The aim is to determine at which pressure the lattice parameter c of YSc2InO6 (R32) reaches 13.068 Å, within 0.030 Å. This is addressed with calculations at the PBEsol level in GPAW. Calculations are available only at 0, 4, 8 and 16 GPa.

Starting at 0 GPa, the calculation gives 13.716 Å. So far the result is too high. It is known that pressure usually shortens the lattice parameters. The search therefore moves to 8 GPa, and the result there is 13.351 Å. A straight line through the two most recent results suggests the target near 14.2 GPa. The closest available setting is at 16 GPa, and there the value is 13.050 Å. This is within the tolerance of the target, and the search ends here.